### What share of V replaced by Cr gives V3Si (Pm-3n) the volume per atom we are after

The question was at which share of V replaced by Cr the volume per atom of V3Si (Pm-3n) reaches 12.12 Å³, to within 0.08 Å³. I've tried to answer it with SevenNet-0 calculations in SevenNet. The set-up only allows runs at 0, 16.7, 50, 83.3 and 100 %, so I can't check any intermediate values.

The first run, at 0 %, gave 13.04 Å³. The first run used a setting at one end of the range, and its result was too high. That leaves only the settings on one side, so I tried 50 % next, which gave 12.17 Å³. That falls within the tolerance, so no further runs were needed.